**On the strain along [001] under uniaxial stress required for a given band gap of SrSe2C2N2 (C2/c)**

The aim was a band gap of 3.237 eV for SrSe2C2N2 (C2/c), to within 0.008 eV, by adjusting the strain along [001] under uniaxial stress. The calculations used PBE+D3(BJ) in SIESTA 5.4.2. Before these calculations, the structures were relaxed with a different method, PBEsol. The available settings are limited to -3.6, -2.4, -1.2 and 0 %, so the answer has to be taken from among these.

At 0 %, the calculation gives 3.409 eV. An extreme setting was used first, and the value it produced is too high. The remaining options are all on one side, so the next run is at −1.2 %, with the result 3.356 eV.

A straight line through the last two runs reaches the target at about −3.9 %. The nearest available setting is −3.6 %, which gave 3.241 eV. The target is met at −3.6 %, where the calculation gives 3.241 eV. In total, three runs were made.